Calculations at the PBE level in VASP were used to locate the biaxial strain in the (001) plane at which Ga2PbO4 (Cc) attains a density of 6.01 g/cm³, to within 0.01 g/cm³. Runs can be carried out only at -1.5, -0.75, 0, +0.75 and +1.5 %, with no intermediate settings.

Starting at 0 %, we obtain 6.14 g/cm³. It is known that stretching a crystal usually lowers its density. As the value reached so far is too high, the search moves to the side this points to, where +0.75 % gives 6.08 g/cm³.

The linear estimate based on the last two runs is about +1.63 %, and the closest setting that can be used, +1.5 %, gives 6.01 g/cm³. This value is within the tolerance, so the search ends after three runs.